Which of 10 crystals of space group R3m that contain selenium has an elastic constant C44 of 16.43 GPa, within 0.40 GPa? This is found by calculations with PET-MAD-S 1.6+D3(BJ) in UPET, one candidate at a time. Earlier calculations give the following values of formation energy for the candidates.

\begin{tabular}{lr}
\hline
candidate & formation energy (eV/atom) \\
\hline
MgZn4SeS4 & -1.1143 \\
ZnHgTeSe & -0.4004 \\
Zn2CdHgSe4 & -0.6464 \\
Bi3SbSe6 & -0.4083 \\
ZnInAsSe & -0.5581 \\
Zn4HgSe2S3 & -0.8047 \\
ZnCd4Te3Se2 & -0.6156 \\
MgCd4Te3Se2 & -0.7218 \\
BeCdSeS & -0.8701 \\
Hg7Se3S4 & -0.2509 \\
\hline
\end{tabular}

Earlier results are available for crystals of space group R3m that contain selenium. They show that those with a higher formation energy mostly have a lower elastic constant C44, and the candidates are chosen accordingly.

1. A first calculation is made for Bi3SbSe6. It gives 20.68 GPa.
2. Too high a value is found. Next comes Hg7Se3S4, whose formation energy is higher, at -0.2509 eV/atom. The result is 10.15 GPa.
3. From a straight line through the last two results, about -0.3448 eV/atom is expected for the formation energy. ZnHgTeSe is nearest among those left, with -0.4004 eV/atom. It gives 16.45 GPa.

This is the crystal that was looked for, and the search ends.